Crystal selection by maximum zone-centre phonon frequency without LO shift among crystals that contain nitrogen

Objective: identify which of 11 crystals that contain nitrogen has a maximum zone-centre phonon frequency without LO shift of 580.12 cm⁻¹, within 40.00 cm⁻¹. The maximum zone-centre phonon frequency without LO shift is calculated for one candidate at a time with PET-OMAD-S in UPET 0.3.1.

The following table gives the mean atomic mass of every candidate, which is available in advance.

| candidate | structure | mean atomic mass (u) |
|---|---|---|
| ScAlGaN3 | P3m1 | 31 |
| Ga4P3N | P-4m2 | 48 |
| Zr2Ti2CN3 | R3m | 42 |
| NbMo3N4 | Cmmm | 55 |
| CaTiPN | R3m | 33 |
| Ga3In2As3N2 | Imm2 | 69 |
| Ge3Sn3N8 | C2 | 49 |
| Y4HfN5 | I4/m | 60 |
| Li4BN2Cl | P4/mmm | 13 |
| AlB5As2N4 | Cm | 24 |
| CdSiN2 | R3m | 42 |

The choice is guided by earlier results for crystals that contain nitrogen: in these, the maximum zone-centre phonon frequency without LO shift is mostly lower where the mean atomic mass is higher.

For CdSiN2, the first crystal calculated, the maximum zone-centre phonon frequency without LO shift comes out as 1064.77 cm⁻¹.

Since the value exceeds the target, the search moves to a higher mean atomic mass. Y4HfN5, at 60 u, gives 517.53 cm⁻¹.

Linear estimate: target at mean atomic mass ≈ 58 u. Nearest remaining candidate: NbMo3N4, mean atomic mass 55 u. Result: 574.33 cm⁻¹.

With 574.33 cm⁻¹, NbMo3N4 fulfils the condition, and the search ends after three runs.